# Effect of thickness of a film with (110) faces on the band gap of ZnTe (zinc blende)

We want the thickness of a film with (110) faces at which ZnTe (zinc blende) has a band gap of 2.063 eV, to within 0.030 eV. The runs below use r2SCAN in GPAW. Only the settings 4.4, 8.7, 13.1 and 17.5 Å can be used here, so any value in between has to be judged from these runs.

Run 1 is at 8.7 Å and yields 2.341 eV. The value is above the target. With only one point we cannot tell the direction, so we try 17.5 Å, which gives 2.076 eV. That result is close enough to the target, and the search ends.